This section describes a search for the biaxial strain in its plane that brings the mean nearest-neighbour distance of WS2 (single layer) to 2.4183 Å, with a tolerance of 0.0010 Å. All runs use MACE-MPA-0 in MACE 0.3.16. No setting other than -0.75, 0, +0.75 and +1.5 % can be used in a run.

Starting at 0 %, the first result is 2.4204 Å. Because stretching a crystal usually moves its atoms apart and the current value is too high, -0.75 % is chosen for the next run. It yields 2.4156 Å. The search ends without a match. Between -0.75 % and 0 %, which are neighbours among the available settings, the target of 2.4183 Å is crossed, yet both results fall outside the tolerance. 0 % comes closest, giving 2.4204 Å. Linear interpolation places the target at about -0.33 %.